**The biaxial strain in the (100) plane at which Sr3TiMoO7 (I4mm) reaches a given mean nearest-neighbour distance**

The question here is what biaxial strain in the (100) plane brings the mean nearest-neighbour distance of Sr3TiMoO7 (I4mm) to 2.159 Å, within 0.001 Å. Runs with PBE in Quantum ESPRESSO are used to find it. The data set contains runs for 0, +1, +2 and +3 %, and for no other settings.

The first run, at 0 %, gives 2.129 Å. We know that stretching a crystal usually moves its atoms apart. With the value so far too low, the next run is placed at +1 %. It gives 2.138 Å. Following a straight line through the two most recent runs, the target would be met at roughly +3.3 %. At +3 %, the nearest setting, the result is 2.159 Å. At +3 %, the value of 2.159 Å is close enough to 2.159 Å, and the search stops there after three runs.

All runs from this section appear in the table that follows, listed in the order they were made.

```
strain (%)  mean nearest-neighbour distance (Å)
0                                         2.129
1                                         2.138
3                                         2.159
```